### A wanted longitudinal speed of sound among crystals that contain antimony

One candidate at a time, MACE-MPA-0 calculations in MACE give the longitudinal speed of sound of 13 crystals that contain antimony until one reaches 4.68 km/s, within 0.10 km/s. The mean atomic mass is already known for every candidate:

| candidate | structure | mean atomic mass (u) |
|---|---|---|
| SrCd2Sb2 | P-3m1 | 111.2 |
| Re3MoSb2S4 | Pm | 102.6 |
| AlGaInSb3 | Pmn2_1 | 96.1 |
| Al4SbAsP2 | R3m | 45.8 |
| AlGaBSb3 | C222_1 | 78.8 |
| Al2InSb3 | P3m1 | 89.0 |
| GaIn2Sb3 | Imm2 | 110.8 |
| PdPt3Bi3Sb5 | P1 | 160.6 |
| GaIn2Sb3 | P3m1 | 110.8 |
| PrPd2Sb2 | I4/mmm | 119.5 |
| AlGa2InSb4 | Cm | 96.0 |
| Al2In4B2SbAs7 | Amm2 | 73.8 |
| Al4SbP3 | Amm2 | 40.3 |

Among crystals that contain antimony, those with a higher mean atomic mass mostly have a lower longitudinal speed of sound, according to earlier results. The choice follows that.

To begin, Al4SbP3 was calculated. It gives 6.74 km/s. The last result is above the target, so the search moves to a higher mean atomic mass. Re3MoSb2S4, with 102.6 u, gives 3.81 km/s. Joining the last two results by a straight line points to a mean atomic mass of roughly 84.1 u. Al2InSb3 lies nearest with 89.0 u and yields 4.02 km/s. Linear estimate from the last two results: a mean atomic mass near 46.3 u. Of the remaining candidates, Al4SbAsP2, at 45.8 u, comes nearest. Result: 6.17 km/s. A straight line through the last two results puts the target at a mean atomic mass of about 75.7 u. Closest among those left is Al2In4B2SbAs7 (73.8 u), which gives 4.25 km/s. No match was found. Given the rule that guided the search and the values found so far, the mean atomic mass of the wanted crystal should fall between 45.8 u and 73.8 u. Every untried candidate lies outside that range. The nearest value came from Al2In4B2SbAs7, at 4.25 km/s.